Among 11 crystals of space group R3m, the aim was to find one with a shear modulus of 23.35 GPa within 4.00 GPa. The shear modulus was calculated for one candidate at a time with PET-OMat-S in UPET.

The table below gives the mean nearest-neighbour distance for each candidate, as obtained in previous calculations.

| candidate | mean nearest-neighbour distance (Å) |
|---|---|
| HfTa2Nb2N5 | 2.212 |
| Sc4Al2InN7 | 2.193 |
| HgCdTe2 | 2.876 |
| Hf2NbMoC4 | 2.255 |
| ZrHfNi2Sn2 | 2.640 |
| AlCoCu2 | 2.506 |
| Al2Co2Cu | 2.498 |
| Si9Sn | 2.383 |
| CuPtSeO | 2.093 |
| Nb4CrCN4 | 2.166 |
| AlGa4Sb3P2 | 2.507 |

Candidates were selected using the trend found earlier for crystals of space group R3m: a larger mean nearest-neighbour distance mostly came with a lower shear modulus.

The initial candidate, Hf2NbMoC4, gave a shear modulus of 174.92 GPa. The result was too high, so a crystal with a larger mean nearest-neighbour distance was chosen next: HgCdTe2, with a mean nearest-neighbour distance of 2.876 Å. It gave 13.47 GPa. As the last result was too low, the search moved to a smaller mean nearest-neighbour distance and took ZrHfNi2Sn2 (2.640 Å), giving 74.03 GPa. The search ended without a match. From the results obtained and the rule that guided the search, the mean nearest-neighbour distance of the wanted crystal was expected to lie between 2.640 Å and 2.876 Å, but none of the untried candidates fell in that range. The closest result was that of HgCdTe2, at 13.47 GPa.